**Reaching a target strain normal to the plane in VMo3C2 (Pc) by adjusting the biaxial strain in the (001) plane**

The question is at which biaxial strain in the (001) plane the strain normal to the plane of VMo3C2 (Pc) reaches 1.8 %, within 0.2 %. Calculations with PBEsol in VASP are used to answer it. The accessible settings are limited to -2, -1, +1 and +2 %.

A first run at +1 % gives -0.8 %. Because a crystal that is stretched in a plane usually gets thinner across it, the search can respond to a value that is too low in a definite way. It continues with -2 %. That run gives 1.7 %. This result is within the tolerance. No further run is needed.